The ionisation energy of films that contain oxygen: a screening study

Here the question is which of 14 films that contain oxygen reaches an ionisation energy of 5.6 eV, give or take 0.1 eV. The ionisation energy is computed for one candidate at a time, with PBE in VASP. The atomic positions and cell shapes had already been relaxed with r2SCAN, not with the method used for these calculations. For each candidate, the band gap is available from earlier calculations:

\begin{tabular}{lrrr}
\hline
candidate & crystal structure & film & band gap (eV) \\
\hline
ScAlO3(11-20) & R3c & 7.6 Å & 3.716 \\
MgSb2O6(100) & P4\_2/mnm & 4.7 Å & 1.896 \\
Nb2O5(010) & Pmmn & 6.4 Å & 1.925 \\
ZrHfO4(001) & P-42\_1m & 6.4 Å & 3.990 \\
Mg4ZnO5(100) & C2/m & 17.2 Å & 0.259 \\
NaNO2(010) & Imm2 & 8.1 Å & 1.784 \\
CdHClO(11-20) & P6\_3mc & 9.1 Å & 2.928 \\
SnPbO3(110) & Cmcm & 12.4 Å & 1.773 \\
Sr2TaGaO6(100) & I4/m & 11.1 Å & 3.259 \\
GeO2(100) & Pbcn & 8.6 Å & 1.946 \\
LaTaSiGeO8(100) & I-4m2 & 10.4 Å & 2.597 \\
Ta2O5(010) & Pmmn & 19.5 Å & 1.076 \\
LuVO4(001) & I4\_1/a & 5.5 Å & 2.971 \\
ZrSO(101) & P4/nmm & 9.3 Å & 1.403 \\
\hline
\end{tabular}

For films that contain oxygen, earlier results suggest that the ionisation energy is mostly higher where the band gap is larger. We use this as a guide.

1. The first candidate is MgSb2O6(100), and its ionisation energy comes out as 8.0 eV.
2. The result lies above the target, so we pick Ta2O5(010), whose band gap of 1.076 eV is smaller. Its result is 5.6 eV.

The result is within the tolerance, so this is the crystal we were looking for.